# Finding a crystal with a chosen band gap among crystals of space group C2

The question is which of 14 crystals of space group C2 has a band gap of 2.030 eV, within 0.200 eV. The band gap is calculated with PBE in GPAW, one candidate at a time. Before these calculations, the structures had been relaxed with a different method, PBEsol.

The mean atomic mass is already known for every candidate, as listed below.

```
candidate,mean atomic mass (u)
AlGa2As2P,57.9
CdSi2PbO7,44.3
Ti7CrCN3,36.8
Al3InHg2Se8,87.8
GePb2O6,64.8
Zr3Si3N8,33.6
Si3CO8,18.7
KInP2S7,40.0
ZnCrSi,48.5
Si3PbO8,35.0
In6BiSbAs2P2,102.6
Sn2Se3S,84.4
VZnAs,63.7
LaScSi2O7,32.0
```

Among crystals of space group C2, a higher mean atomic mass has mostly gone together with a smaller band gap in earlier results, and we can use that to pick candidates.

For Sn2Se3S, the first one tried, the band gap is 1.236 eV. That is too low, so the next candidate should have a lower mean atomic mass: VZnAs, with 63.7 u. It gives 0.000 eV. The result for VZnAs moved away from the target. The mean atomic mass is a guide here, not the whole story. To bring the value up, the next candidate needs a lower mean atomic mass. That is Si3PbO8, with 35.0 u, which gives 1.989 eV. So this crystal is the one, found after three runs.